## Which of the crystals of space group Pm that contain tin has the density I am after

I am searching 13 crystals of space group Pm that contain tin for a density of 5.32 g/cm³, within 0.06 g/cm³, calculating one candidate at a time with GFN1-xTB in tblite. I list the known mean atomic mass of every candidate here:

| candidate | mean atomic mass (u) |
|---|---|
| SiSn | 73.4 |
| Ge6SnC | 70.8 |
| Si3Ge11Sn2 | 70.0 |
| Si5Sn2C | 48.7 |
| Si5Sn3 | 62.1 |
| SiGe10Sn | 72.8 |
| Si5Ge5SnC | 52.9 |
| SiGeSn2 | 84.5 |
| TiSi8SnC10 | 25.6 |
| Si10SnC | 34.3 |
| Si5Sn7 | 80.9 |
| SiGe3Sn4 | 90.1 |
| Si3Ge12Sn | 67.2 |

I go by a trend among crystals of space group Pm that contain tin: a higher mean atomic mass usually comes with a higher density.

For SiSn, the first candidate, the result is 4.69 g/cm³. Below target. Next candidate: SiGe3Sn4, mean atomic mass 90.1 u, which is higher. It gives 5.34 g/cm³. Good enough: this crystal meets the target, and it took two runs.